We searched 14 films that contain aluminium for a minimum direct gap of 1.78 eV within 0.09 eV, calculating one candidate at a time with PBEsol in Quantum ESPRESSO 7.5. The table lists the mean nearest-neighbour distance of each candidate, taken from earlier calculations.

| candidate | crystal structure | film | mean nearest-neighbour distance (Å) |
|---|---|---|---|
| Sc3AlInN5(010) | Cm | 4.5 Å | 2.10 |
| Li2AlGaO4(010) | C2/m | 5.7 Å | 1.87 |
| AlGa2In2P5(010) | Imm2 | 4.0 Å | 2.34 |
| Sc4AlN5(110) | I4/m | 14.7 Å | 2.11 |
| Sc3Al2N5(100) | C2/m | 17.6 Å | 2.05 |
| AlGa5N6(10-10) | P31m | 9.5 Å | 1.89 |
| CaAl2O4(010) | P2_1/m | 5.7 Å | 1.93 |
| ScAlGaN3(010) | Imm2 | 8.7 Å | 2.07 |
| Al2CO(11-20) | P-6m2 | 6.9 Å | 1.93 |
| AlGaO3(110) | C2/m | 8.7 Å | 1.79 |
| Al2B3As5(11-20) | R3m | 7.2 Å | 2.12 |
| Al2GaAsP2(100) | Imm2 | 11.7 Å | 2.36 |
| ScAlCu2O4(010) | C2/m | 6.1 Å | 1.84 |
| Al2Ga5N7(110) | – | 11 Å, Al at the surface | 1.89 |

For films that contain aluminium, earlier results mostly pair a larger mean nearest-neighbour distance with a smaller minimum direct gap, and this guides the search.

1. For AlGa2In2P5(010), the first candidate, the result is 1.60 eV.
2. Below the target, hence Al2B3As5(11-20) next, whose mean nearest-neighbour distance of 2.12 Å is smaller. Result: 0.84 eV.
3. With Al2B3As5(11-20), the value went the wrong way, which shows that the mean nearest-neighbour distance is not the only factor. We go on. Since the value is too low, we pick CaAl2O4(010) with its smaller mean nearest-neighbour distance (1.93 Å) and obtain 3.82 eV.
4. A straight line through the last two results puts the target at a mean nearest-neighbour distance of about 2.06 Å. Closest among those left is ScAlGaN3(010) (2.07 Å), which gives 1.88 eV.
5. From a straight line through the last two points, the mean nearest-neighbour distance should be near 2.08 Å. We choose Sc3AlInN5(010), with 2.10 Å, and obtain 1.79 eV.

The target, 1.78 eV, is met within tolerance, so the search ends with this crystal after five runs.